We screen 8 sheets that contain lead for an energy above the bulk of 0.374 J/m², with a tolerance of 0.010 J/m². Each calculation uses LDA in SIESTA 5.4.2 and treats a single candidate.

Known values of the mean nearest-neighbour distance, from earlier calculations, are listed for each candidate in the table.

| candidate | form | mean nearest-neighbour distance (Å) |
|---|---|---|
| CdPbTe2 | 2 layers | 2.84 |
| SnPb2O3 | 2 layers | 2.25 |
| PbSeO3 | single layer | 1.87 |
| Sn3PbO4 | 2 layers | 2.22 |
| MgPbO2 | 2 layers | 2.09 |
| PbSe | 3 layers | 2.83 |
| PbI2 | single layer | 3.19 |
| PbF4 | 3 layers | 2.05 |

Earlier results for sheets that contain lead show that a larger mean nearest-neighbour distance mostly goes with a lower energy above the bulk. This trend guides the choice of candidates. The search begins with Sn3PbO4. Its energy above the bulk is 0.595 J/m². The result is too high. We therefore pick a crystal with a larger mean nearest-neighbour distance: CdPbTe2, at 2.84 Å. It gives 0.342 J/m². Fitting a straight line to the last two results gives a mean nearest-neighbour distance of about 2.76 Å. Of the candidates left, PbSe lies closest with 2.83 Å. The calculation returns 0.471 J/m². The search ends without a match. The results so far and the search rule place the wanted crystal at a mean nearest-neighbour distance between 2.83 Å and 2.84 Å. No untried candidate has a mean nearest-neighbour distance in that range. The closest result was that of CdPbTe2, at 0.342 J/m².